Crystals of space group I4/m: search for a set density

This search looked for a crystal among 11 crystals of space group I4/m whose density came to 8.452 g/cm³ within 0.200 g/cm³, calculating each candidate in turn with WC in SIESTA. The candidates and their known values of mean atomic mass were as follows.

```
candidate  mean atomic mass (u)
HfO2                       70.2
Ba2NbSnO6                  58.2
Ca2ZrTiO6                  31.5
Sr2ZrTiO6                  41.0
NbSnPb2O6                  72.2
Sr2ScNbO6                  40.9
Sr2HfTiO6                  49.8
Sr2HfNbO6                  54.3
Sr2HfPbO6                  65.7
ZrO2                       41.1
Li2LuCl5                   45.8
```

In earlier results for crystals of space group I4/m, those with a higher mean atomic mass had mostly shown a higher density. The candidates were selected on this basis.

Calculation began with Sr2HfPbO6, whose density came out at 7.705 g/cm³. This was too low, so a crystal with a higher mean atomic mass came next: NbSnPb2O6, with 72.2 u. It gave 8.567 g/cm³. With this result, the crystal that had been sought was found after two runs.